# Target volume per atom of SiGeSn (Cm) via control of biaxial strain in the (100) plane

The question is at which biaxial strain in the (100) plane the volume per atom of SiGeSn (Cm) equals 26.65 Å³, to within 0.04 Å³. It is answered by PBE calculations carried out in GPAW. Runs are available only at the following settings: 0, +0.8, +1.6 and +2.4 %.

First run: setting 0 %, result 26.38 Å³. The current result is too low. It is known that stretching a crystal usually gives it more volume. Accordingly, +1.6 % is chosen next. Result: 26.94 Å³. From a linear estimate the target lies at about +0.77 %. At +0.8 %, the nearest available setting, the value is 26.66 Å³. This is within the tolerance, and the search ends.